Which of the crystals of two elements has the wanted band gap

Which of 8 crystals of two elements has a band gap of 1.248 eV, within 0.300 eV? The band gap is calculated for one candidate at a time with GLLB-SC in GPAW. r2SCAN was used for the preceding structure relaxation. For all candidates, the mean atomic mass is known in advance. It is listed here.

```
candidate,structure,mean atomic mass (u)
Cs2Te3,Cmc2_1,129.72
HfC,zinc blende,95.25
GaN,NiAs type,41.87
MoN2,P6_3/mmc,41.32
MgTe,wurtzite,75.95
CaCl2,Pnnm,36.99
Ta2O5,Cmmm,63.13
SiO2,P1,20.03
```

Earlier results for crystals of two elements show that a higher mean atomic mass mostly goes with a smaller band gap. This guides the choice of candidates.

The first run is for MgTe. Its band gap is 4.541 eV.

This is too high. A crystal with a higher mean atomic mass is next: HfC, with 95.25 u. It gives 1.137 eV.

The crystal meets the target. No further candidates are needed.